Control of the volume per atom of NiPdSi2 (P2_1/m) through the biaxial strain in the (001) plane

Using PBE in CP2K 2026.2, we searched for the biaxial strain in the (001) plane at which NiPdSi2 (P2_1/m) has a volume per atom of 13.807 Å³, within 0.010 Å³. Only -0.75, 0, +0.75 and +1.5 % are available as settings for the runs.

The run at 0 % gives 13.709 Å³.

It is known that stretching a crystal usually gives it more volume. The result so far was too low, so the next setting was +0.75 %. This gave 13.807 Å³.

The result is close enough to 13.807 Å³, so no further runs were needed.